Finding the biaxial strain in the (001) plane that gives CaClF (P4/nmm) a target lattice thermal conductivity at 300 K

Using PBEsol in VASP 6.6.1, we seek the biaxial strain in the (001) plane for which the lattice thermal conductivity at 300 K of CaClF (P4/nmm) comes to 3.36 W/(m K), allowing a tolerance of 0.10 W/(m K). Because the runs could be performed only at -3, -1.5, 0, +1.5 and +3 %, the search for the wanted value is restricted to these settings.

Starting at -3 %, the calculation returns 5.06 W/(m K).

With the first run at a limit of the range and its value too high, the search could move in one direction only. It turned next to -1.5 %, and the result was 4.17 W/(m K).

From the last two runs, a linear estimate puts the target at roughly -0.1 %. At 0 %, the closest setting available, the result is 3.42 W/(m K).

The value is therefore acceptable, and the search concludes after three runs in total.